Adjusting strain along [110] under uniaxial stress in Ge (P4_32_12) until the volume per atom matches the target

Target for Ge (P4_32_12): a volume per atom of 21.86 Å³, within 0.01 Å³. I change the strain along [110] under uniaxial stress and calculate each setting with Tersoff in LAMMPS. The settings open to me are -1.2, 0, +1.2 and +2.4 %, and nothing else.

First setting tried: 0 %. Result: 21.78 Å³. So far the result is too low. I know that stretching a crystal usually gives it more volume, so the next setting to try was +1.2 %. It gave 21.85 Å³. This is within tolerance, so the search ends after two runs.